This entry searches 9 point defects in crystals that contain magnesium for one with a gap between filled and empty levels of 1.3 eV, within 0.2 eV. Candidates are calculated one by one with HSE06 in the unnamed code.

Change in volume per atom for each candidate, from earlier calculations:

| candidate | crystal structure | defect | change in volume (%) |
|---|---|---|---|
| MgBi2O6 | P4_2/mnm | Ti-doped, cell of 36 atoms | -1.747 |
| BaMg2P2O8 | R-3 | 25% As | 2.139 |
| Mg2PN3 | Cmc2_1 | Mn-doped, cell of 48 atoms | 0.312 |
| MgCd2Hg2Te5 | I-4m2 | Sb-doped, cell of 30 atoms | -0.246 |
| MgGa2SiN4 | I-42m | In-doped, cell of 40 atoms | 1.633 |
| Mg2V2O7 | C2/m | P-doped, cell of 33 atoms | 4.766 |
| Mg2ZnSe2S | Cmc2_1 | Te-doped, cell of 48 atoms | 1.004 |
| Mg3Pb4Se4S3 | R3m | Sb-doped, cell of 42 atoms | 0.723 |
| MgAl2O4 | spinel | 3.12% Se | 2.775 |

In earlier data on point defects in crystals that contain magnesium, candidates whose change in volume per atom is larger mostly also have a gap between filled and empty levels that is larger. The next pick relies on this.

The search starts with Sb-doped Mg3Pb4Se4S3. The result is 0.0 eV. That is too low. So the next candidate has a larger change in volume per atom: In-doped MgGa2SiN4, with 1.633 %. It gives 4.0 eV. A straight line through the last two results puts the target at a change in volume per atom of about 1.019 %. Of the candidates left, Te-doped Mg2ZnSe2S comes nearest, with 1.004 %. It gives 3.4 eV. No match found. Going by the results so far and the search rule, the wanted crystal should have a change in volume per atom from 0.723 % to 1.004 %. No untried candidate has a change in volume per atom in this range. The closest result was 0.0 eV, for Sb-doped Mg3Pb4Se4S3.